There are 10 candidates, all of them crystals of space group P3m1. We want one with a Debye temperature of 155.2 K, accurate to 10.0 K. The calculations use LDA, run in SIESTA. Earlier calculations give the mean nearest-neighbour distance of each candidate. The table below lists these values.

| candidate | mean nearest-neighbour distance (Å) |
|---|---|
| ZnCdHgSe3 | 2.51 |
| Al2GaSb2As | 2.55 |
| ZnCdHgTe3 | 2.68 |
| MgZnO2 | 1.95 |
| MgCdHgTe3 | 2.78 |
| Ga2CS | 2.05 |
| ZnCdHgS3 | 2.39 |
| SiSn | 2.55 |
| Hg2TeS | 2.59 |
| B2PN | 1.68 |

Among crystals of space group P3m1, a larger mean nearest-neighbour distance mostly goes with a lower Debye temperature. This is known from earlier results. It helps us choose the next candidate.

We start with B2PN. The calculation gives 1263.5 K. That value is too high. A larger mean nearest-neighbour distance should help, so we try MgCdHgTe3 (2.78 Å). The result is 152.9 K. This is within the tolerance. So this crystal is the one we were looking for.